# Search over the thickness of a film with (0001) faces for a target density of states near the Fermi level in Ni3S2 (R32)

For Ni3S2 (R32), the thickness of a film with (0001) faces required for a density of states near the Fermi level of 0.725 states/eV per atom within 0.020 states/eV per atom is located by successive PBEsol runs in VASP 6.6.1. Calculations are available only at the following settings: 7, 9.3, 11.7 and 14 Å.

At 7 Å, the initial calculation yields 1.090 states/eV per atom. With the first result, obtained at the end of the range, exceeding the target, the remaining candidates all lie on one side. 11.7 Å follows and yields 0.767 states/eV per atom. The change was in the right direction but insufficient. Continuing to 14 Å gives 0.719 states/eV per atom. This agrees with the target within the tolerance. The search ends after three runs.